Finding the biaxial strain in the (110) plane at which ZrHfO4 (P-4m2) reaches the wanted volume per atom

We want to know at which biaxial strain in the (110) plane the volume per atom of ZrHfO4 (P-4m2) comes to 10.839 Å³, give or take 0.030 Å³. The calculations were done with PET-OMAD-S in UPET. Keep in mind that we can run it at -1.6, -0.8, 0, +0.8 and +1.6 %, and at no other setting.

The first run was at −1.6 %, with a result of 10.695 Å³. Up to now the value is too low. It is known that stretching a crystal usually gives it more volume. Following that, the search moves on to −0.8 %, where the result is 10.836 Å³. That meets the target within the tolerance, so there was no need to go further. In all, the search used two runs.